Using r2SCAN in VASP 6.6.1, we work through 13 crystals that contain nickel, one at a time, in search of a maximum atomic spin moment of 1.96 μB within 0.10 μB. A relaxation with PBE provides the crystal structures used here.

The table below collects the density of states near the Fermi level of every candidate from earlier calculations.

```
candidate	structure	DOS within 0.2 eV of the Fermi level (states/eV per atom)
Fe4Ni	I4/mmm	0.71
Ni4HCl	P2/m	0.83
FeNi3	Pmmn	0.71
Fe3Ni2	I4/mmm	0.66
NiPt	P4/nmm	0.96
InCoNi	P6_3/mmc	1.07
CoNiSi	half-Heusler	1.15
MnGaNiPt	F-43m	0.63
CoNi2Cu2	I4/mmm	0.88
Fe3Ni5	Pmm2	0.84
MnNiAs	half-Heusler	0.30
Ni3Pt2	I4/mmm	1.13
FeCo2Ni4Pt	P4mm	0.81
```

Earlier results establish a rule that holds for crystals that contain nickel: as the density of states near the Fermi level rises, the maximum atomic spin moment mostly falls. This rule steers the search.

The first candidate is FeNi3, and its maximum atomic spin moment comes out as 3.11 μB.

To bring the result down, we take a crystal with a higher density of states near the Fermi level, namely NiPt at 0.96 states/eV per atom. Its result is 0.85 μB.

A straight line through the last two results puts the target at a density of states near the Fermi level of about 0.84 states/eV per atom. Of the remaining candidates, Fe3Ni5 comes closest, with 0.84 states/eV per atom, and gives 2.98 μB.

Drawing a straight line through the two latest results, we expect the target at a density of states near the Fermi level of about 0.90 states/eV per atom. We take CoNi2Cu2, at 0.88 states/eV per atom the closest left, and obtain 1.95 μB.

The value lies within the tolerance, so this is the crystal in question and no further candidates need checking.